This search aimed to find, among 10 crystals that contain sulfur, one whose density came within 0.20 g/cm³ of 4.44 g/cm³. Each candidate was calculated in turn with PBEsol using VASP.

The search made use of the mean atomic mass, known for every candidate, as listed in the following table.

```json
[
  {"candidate": "Be3CdSe2S2 (P3m1)", "mean atomic mass (u)": 45.19},
  {"candidate": "Ta2SiS (Amm2)", "mean atomic mass (u)": 105.51},
  {"candidate": "LaSO (Cmce)", "mean atomic mass (u)": 62.32},
  {"candidate": "ZrAg2PbS4 (C2/m)", "mean atomic mass (u)": 80.30},
  {"candidate": "Ga4Te2SeS3 (Cm)", "mean atomic mass (u)": 70.92},
  {"candidate": "ZnCu2SiSe2S2 (C2)", "mean atomic mass (u)": 55.33},
  {"candidate": "Pb5Se4S (Immm)", "mean atomic mass (u)": 138.39},
  {"candidate": "Li2TaNbS6 (R-3)", "mean atomic mass (u)": 48.01},
  {"candidate": "CsS3F (R3m)", "mean atomic mass (u)": 49.62},
  {"candidate": "Ca5SeS4 (C2/m)", "mean atomic mass (u)": 40.76}
]
```

For crystals that contain sulfur, a higher mean atomic mass had mostly coincided with a higher density in earlier results, so candidates were selected with this in mind.

For the first candidate, Ta2SiS, the calculation gave a density of 10.81 g/cm³. The result was too high. A candidate with a lower mean atomic mass was therefore chosen, Be3CdSe2S2 at 45.19 u, and it gave 4.18 g/cm³. From the last two results, a straight line suggested a mean atomic mass of about 47.56 u. Among those left, Li2TaNbS6 was nearest at 48.01 u, and its result was 4.33 g/cm³. This was the crystal that had been sought, and the search ended there.